One of 14 crystals that contain oxygen is to be found whose maximum zone-centre phonon frequency without LO shift is 674 cm⁻¹, to within 10 cm⁻¹. PBEsol calculations in VASP treat one candidate at a time.

The mean nearest-neighbour distance of each candidate is known from earlier calculations and listed below.

```
candidate  structure  mean nearest-neighbour distance (Å)
NbWO4           Cmmm                                1.992
GeO2            Pbcn                                1.875
NaNbO3          P4mm                                2.041
CaO2          I4/mmm                                1.805
LiOsO3           R3c                                1.927
Ba3ZnP2O      P4/mmm                                2.473
LiAlO2      P6_3/mmc                                1.799
Sr2TaGaO6       I4/m                                2.106
Si2GeSnO8         C2                                1.668
MgP2O6      P4_2/mnm                                1.738
Rb3As5O9        P31m                                1.947
ZnAlInO4         R3m                                1.971
Sr2ScTaO6        R-3                                2.106
La2GePbO6     P4/mmm                                2.155
```

Since earlier results for crystals that contain oxygen mostly pair a larger mean nearest-neighbour distance with a lower maximum zone-centre phonon frequency without LO shift, the search is guided by the mean nearest-neighbour distance.

CaO2 is calculated first and gives 921 cm⁻¹. To lower the result, the next crystal has a larger mean nearest-neighbour distance: Sr2TaGaO6, 2.106 Å, giving 836 cm⁻¹. The value exceeds the target, so the choice moves to a larger mean nearest-neighbour distance. La2GePbO6 (2.155 Å) gives 680 cm⁻¹. The search is over: this is the crystal sought. Total: three runs.